The question was at which share of Se replaced by I the density of states near the Fermi level of ZrTiSnSe6 (sheet) reaches 0.244 states/eV per atom, to within 0.005 states/eV per atom. I've tried to answer it with PBEsol calculations in VASP 6.6.1. I should mention that I'm limited to 0, 5.56, 8.33 and 16.67 %, and runs at any other setting aren't possible.

A first calculation at 0 % came out at 0.190 states/eV per atom. The opening run took the setting at one limit of the range and fell short. Every remaining candidate therefore lay on one side, and 5.56 % came next, giving 0.228 states/eV per atom.

Fitting a straight line to the last two runs points to about 7.9 %. The run at 8.33 %, as close to that as the settings allow, gave 0.245 states/eV per atom. That falls within the tolerance, so no further runs were needed.